# Finding the biaxial strain in the (001) plane at which ZrSiO4 (I4_1/a) reaches a target in-plane stress

The question for ZrSiO4 (I4_1/a) is this: at which biaxial strain in the (001) plane does its in-plane stress come to 5.799 GPa, within 0.600 GPa? Calculations with rigid-ion Morse in LAMMPS will tell us. Here the choice is limited: a run can be performed at -1, -0.5, +0.5 and +1 %, and at no other setting.

At -1 %, the first calculation gives a value of -6.429 GPa. To correct a value that is too low, we use the fact that more stretching needs more tensile stress. It points to -0.5 % as the next setting, for which we find -3.145 GPa. The straight line through the two most recent runs crosses the target at about +0.86 %. Taking the closest available setting, +1 %, we find 5.880 GPa. The result therefore lies close enough to the target of 5.799 GPa, and we stop after three runs.